### Matching a wanted minimum direct gap among crystals of three elements

We look for a crystal among 12 crystals of three elements with a minimum direct gap of 1.57 eV, to within 0.20 eV. Each run covers one candidate, with r2SCAN+rVV10 in the unnamed plane-wave code. The candidates and their known mean atomic masses are listed below.

<table>
<tr><th>candidate</th><th>structure</th><th>mean atomic mass (u)</th></tr>
<tr><td>ZnSnO2</td><td>P4mm</td><td>54</td></tr>
<tr><td>PdSeS</td><td>P2_1/c</td><td>72</td></tr>
<tr><td>TiSiO4</td><td>P6_3mc</td><td>23</td></tr>
<tr><td>GaAlAs2</td><td>P-4m2</td><td>62</td></tr>
<tr><td>AgGaS2</td><td>P3m1</td><td>60</td></tr>
<tr><td>PtSnS4</td><td>Imma</td><td>74</td></tr>
<tr><td>Ba3Lu2O6</td><td>I4/mmm</td><td>78</td></tr>
<tr><td>Sb2Te2S</td><td>R3m</td><td>106</td></tr>
<tr><td>GaAlSb2</td><td>P-4m2</td><td>85</td></tr>
<tr><td>ZrTiS4</td><td>P2_12_12</td><td>45</td></tr>
<tr><td>BaGeO3</td><td>R32</td><td>52</td></tr>
<tr><td>Si2N2O</td><td>Cmc2_1</td><td>20</td></tr>
</table>

Among crystals of three elements, a higher mean atomic mass has mostly gone with a smaller minimum direct gap in earlier results, and the choice follows this. The first calculation, for ZnSnO2, gives 2.18 eV. Since the value is too high, we pick GaAlAs2, whose mean atomic mass is higher at 62 u. The result is 1.57 eV. This crystal is therefore the one looked for. Search complete after two runs.